In this exercise, the band gap of 13 crystals of space group P-42_1m that contain oxygen is calculated one at a time with PBEsol in VASP 6.6.1 until one comes within 0.100 eV of 2.314 eV. From earlier calculations, the formation energy is already known for each candidate:

| candidate | formation energy (eV/atom) |
|---|---|
| Sr2CdSi2O7 | -2.7625 |
| ZrHfO4 | -3.5623 |
| VInO4 | -1.9229 |
| RuPbO4 | -1.0281 |
| Sc2Si3N4O3 | -2.0654 |
| TiSiO4 | -2.9005 |
| VAlO4 | -2.5537 |
| MgBi2O6 | -1.2532 |
| ZrSiO4 | -3.0001 |
| Y2Si3N4O3 | -2.2297 |
| VGaO4 | -2.1019 |
| HfGeO4 | -2.6319 |
| NbWO4 | -2.3195 |

Earlier results for crystals of space group P-42_1m that contain oxygen show that those with a higher formation energy mostly have a smaller band gap, and this guides the choice.

1. As a first candidate, Y2Si3N4O3 gives 2.725 eV.
2. Since the result is too high, we pick a crystal with a higher formation energy, namely Sc2Si3N4O3 (-2.0654 eV/atom), and get 2.355 eV.

Here the search ends, since this is the crystal we wanted.